At which thickness of a film with (100) faces does the density of states near the Fermi level of CrP2 (C2/m) reach 0.330 states/eV per atom, within 0.020 states/eV per atom? Calculations with r2SCAN+rVV10 in VASP 6.6.1 answer this. Relaxation of the crystal structures had been done with r2SCAN before the present calculations. Calculations can be done at 3.5, 7.1, 10.6 and 14.1 Å and at no other setting.

The search begins at 7.1 Å, with a result of 0.483 states/eV per atom. The value is too high. Since a single run does not show the direction, a second one follows at 10.6 Å and gives 0.385 states/eV per atom. The direction was right, but the step was too short. A run further on, at 14.1 Å, gives 0.343 states/eV per atom. The result lies close enough to 0.330 states/eV per atom, so the search stops after three runs.